ZnO (rock salt): volume per atom against biaxial strain in the (001) plane

Which biaxial strain in the (001) plane brings the volume per atom of ZnO (rock salt) to 9.88 Å³, within 0.02 Å³? PBE+D3(BJ) calculations in GPAW 26.7.0 give the answer. Calculations can be done at 0, +1.5, +3 and +4.5 % and at no other settings.

First run at +3 %: 10.16 Å³. The current result is too high. This points to +1.5 %, because stretching a crystal usually gives it more volume, and the run at +1.5 % gives 10.01 Å³.

A straight line through the last two runs reaches the target at about +0.2 %. The nearest available setting, 0 %, gives 9.88 Å³. With this result inside the tolerance, the search is complete.